Our target is an ionisation energy of 4.067 eV for CaBe2As2 (P-3m1), with a tolerance of 0.010 eV. The quantity to vary is the thickness of a film with (11-20) faces. Calculations are done with optB86b-vdW in VASP. The crystal structures were relaxed beforehand with LDA. Only the settings 5.7, 7.6, 9.5 and 11.4 Å are available for the calculations.

Step 1: run at 7.6 Å. The value is 4.231 eV. The result is above the target. To learn which way the value moves, we run at 5.7 Å. This gives 4.314 eV. The direction was wrong. We switch to the other side and try 9.5 Å. This gives 4.121 eV. The value moved toward the target without reaching it. So we go further, to 11.4 Å. The result is 4.072 eV. The value matches the target within the tolerance. The search is complete after four runs.